**Screening crystals that contain sulfur for a target mean nearest-neighbour distance**

Among 11 crystals that contain sulfur, which one has a mean nearest-neighbour distance equal to 2.71 Å, to within 0.01 Å? We answer this by calculating the mean nearest-neighbour distance of candidates in turn, using LDA in SIESTA.

For every candidate the mean atomic mass is known beforehand, as listed here.

| candidate | structure | mean atomic mass (u) |
|---|---|---|
| Ta2PdSeS5 | Cm | 78.6 |
| Zr3Si4SnS2O14 | Pm | 33.0 |
| AlGa3In4Se5S3 | Pm | 74.2 |
| Ga2SeS2 | P-3m1 | 56.5 |
| Sn2SeS | Pmn2_1 | 87.1 |
| Sb2TeSeS | Pm | 96.4 |
| Ga3InSe3S | P3m1 | 74.1 |
| MoSeS | P-3m1 | 69.0 |
| Nb2W2TeSe4S3 | Cm | 91.1 |
| CdPbS2 | P3m1 | 95.9 |
| NbS2 | P6_3mc | 52.3 |

For crystals that contain sulfur, earlier results indicate that the mean nearest-neighbour distance is mostly larger where the mean atomic mass is higher. We let this steer the search.

The first candidate is Zr3Si4SnS2O14, whose mean nearest-neighbour distance comes out at 1.74 Å.

To bring the value up, we move to Sb2TeSeS, whose mean atomic mass of 96.4 u is higher. Its result is 2.85 Å.

The straight line through the last pair of results reaches the target at a mean atomic mass of about 88.4 u. We therefore take Sn2SeS, whose mean atomic mass is 87.1 u, and find 2.71 Å.

So this is the crystal we were seeking, and no further candidates need be examined.